To find the biaxial strain in the (100) plane at which Ni3Sn2Sb2 (C2/m) had a density of 8.83 g/cm³, within 0.01 g/cm³, a series of PET-OMAD-S calculations was run in UPET 0.3.1. Only the settings -2, -1, 0, +1 and +2 % were available for the runs.

A first run was made at -2 % and gave 8.91 g/cm³. At this stage the result was too high. It is known that stretching a crystal usually lowers its density, so the search moved to 0 %. There the value was 8.78 g/cm³.

Drawing a straight line through the last two results placed the target near -0.8 %. The closest setting available was -1 %, and it gave 8.83 g/cm³. This met the target within the tolerance, which concluded the search.